Finding a crystal with a given formation energy among crystals that contain tantalum

I wanted to find which of 12 crystals that contain tantalum has a formation energy of −3.236 eV/atom, within 0.100 eV/atom, calculating the formation energy for one candidate at a time with SevenNet-l3i5 in SevenNet. The mean nearest-neighbour distance of each candidate is known from earlier calculations and is listed below.

\begin{tabular}{lrr}
\hline
candidate & structure & mean nearest-neighbour distance (Å) \\
\hline
KLiTa2O6 & R32 & 2.10 \\
TiTaW & Imma & 2.74 \\
LuYZrTa & Pmm2 & 3.10 \\
LiTa3O8 & Pmmn & 1.88 \\
KLiTaNbO6 & F-43m & 2.17 \\
Ta6HgSn & Pm-3 & 2.73 \\
Ta2Nb3C5 & P-6m2 & 2.28 \\
YTaO4 & I-4m2 & 2.03 \\
HfTaCN & P3m1 & 2.25 \\
Ta2W2Si7Ge & Pm & 2.64 \\
Ta2NbPN2 & Pm & 2.16 \\
Ba2ScTaO6 & Fm-3m & 2.22 \\
\hline
\end{tabular}

I guide the choice by a trend seen in earlier results for crystals that contain tantalum: those with a larger mean nearest-neighbour distance mostly have a higher formation energy.

1. I started with KLiTaNbO6 and obtained −2.492 eV/atom.
2. Since the value exceeds the target, I took YTaO4, whose mean nearest-neighbour distance is smaller at 2.03 Å. The result was −3.188 eV/atom.

With this result inside the tolerance, I have found the crystal, after two runs.